At which pressure does the longitudinal speed of sound of Ta (bcc) come to 3.92 km/s, within 0.02 km/s? Calculations with PET-OMAD-S, carried out in UPET 0.3.1, are used to answer this. A run may be performed at each of the settings 0, 4, 8, 12 and 16 GPa, but at no other setting.

At 0 GPa, the first calculation yields 3.53 km/s. The first run, at the extreme setting, gave a value that was too low, which leaves only one direction open. The run at 8 GPa comes next and yields 3.72 km/s. Taking the last two runs and assuming a straight line, the target is expected near 16.4 GPa. The nearest possible setting is 16 GPa, and it gives 3.91 km/s. This is within the tolerance, and the search ends here.

The following table records each of the runs described above, in the order in which they were made.

```
pressure (GPa)	longitudinal speed of sound (km/s)
0	3.53
8	3.72
16	3.91
```